Pressure needed for a given density in ZnCd2Sn3O6 (P4mm)

At what pressure does the density of ZnCd2Sn3O6 (P4mm) come to 5.9 g/cm³, within a tolerance of 0.1 g/cm³? Calculations with rev-vdW-DF2 in VASP are used to find out. Calculations for this entry are available only at 0, 2, 4 and 6 GPa.

At 2 GPa, the starting point, the calculation yields 6.4 g/cm³.
So far the result is too high. It is known that pressure raises the density, so 0 GPa is the natural next step, and it gives 6.0 g/cm³.
This result lies within the tolerance, and the search ends.